Question: at which strain along [111] under uniaxial stress does the band gap of SiO2 (Fd-3m) reach 8.735 eV, within 0.020 eV? Calculations with mBJ in VASP 6.6.1 answer it. Structure relaxation precedes these calculations and uses PBEsol. Runs are possible only at -2.4, -1.2, 0, +1.2 and +2.4 %.

A run at 0 % opens the search with 8.880 eV. The value lies above the target, and a single point gives no direction. We therefore try +2.4 % and get 8.552 eV. A straight line through the last two results puts the target at roughly +1.1 %. At +1.2 %, the nearest setting available, the value is 8.745 eV. That is within the tolerance. The search ends after three runs.